The question here is which biaxial strain in its plane gives ZrHfSe2S2 (single layer) an ionisation energy of 5.881 eV, within 0.020 eV. I calculated it with optB86b-vdW in VASP. Runs are possible at -2, -1, 0, +1 and +2 % and at no other settings.

Starting at 0 %, I get 5.966 eV.
That is too high, and one run does not show which way to go, so I tried +1 %. It gives 6.051 eV.
From a linear estimate over the last two runs, the target should be near −1.0 %. The nearest setting I can use is −1 %: 5.874 eV.
That is close enough to 5.881 eV, so I ended the search here.